Calculations with HSEsol in the unnamed plane-wave code are used to find at which share of Mg replaced by Cd the band gap of MgZnO2 (R3m) comes to 3.358 eV, within 0.100 eV. All structures had first been relaxed using PBEsol. Runs are possible only at 0, 33.3, 66.7 and 100 %.

The first run, at 100 %, gives 1.315 eV. The first run was at an end of the available range, and the result came out too low. This leaves settings on one side only. The next choice is 33.3 %, which gives 2.666 eV. The direction was right, the step too short. We continue to 0 % and get 3.292 eV. The target is met within the tolerance, and the search is complete.